Which of 9 crystals of space group R-3m that contain tellurium has a c-axis product of resistivity and mean free path of 20.536 ×10⁻¹⁶ Ω m², within 0.900 ×10⁻¹⁶ Ω m²? We calculate the c-axis product of resistivity and mean free path with PBEsol in VASP 6.6.1, one candidate at a time. The volume per atom of each candidate is known from earlier calculations and is listed in the table below.

| candidate | volume per atom (Å³) |
|---|---|
| Sc2AsTe | 22.147 |
| AgSbTe2 | 26.946 |
| GaInTe2 | 26.811 |
| AgInTe2 | 26.048 |
| VAgTe2 | 22.924 |
| GaAgTe2 | 23.820 |
| Sc2GeTe | 22.470 |
| GaHgTe2 | 25.698 |
| GaTlTe2 | 28.027 |

Among crystals of space group R-3m that contain tellurium, a larger volume per atom has mostly gone with a smaller c-axis product of resistivity and mean free path in earlier results. This guides which candidate to try next. Starting with GaTlTe2, we obtain 19.525 ×10⁻¹⁶ Ω m². This is too low, so we move to a crystal with a smaller volume per atom: GaInTe2, with 26.811 Å³. It gives 12.765 ×10⁻¹⁶ Ω m². This goes against the rule: GaInTe2 is further from the target, not closer. The volume per atom evidently does not decide everything, and the search goes on. Since the result is below the target, the next candidate should have a smaller volume per atom. We choose GaHgTe2 (25.698 Å³), which gives 20.018 ×10⁻¹⁶ Ω m². This crystal therefore meets the target of 20.536 ×10⁻¹⁶ Ω m², and the search is complete.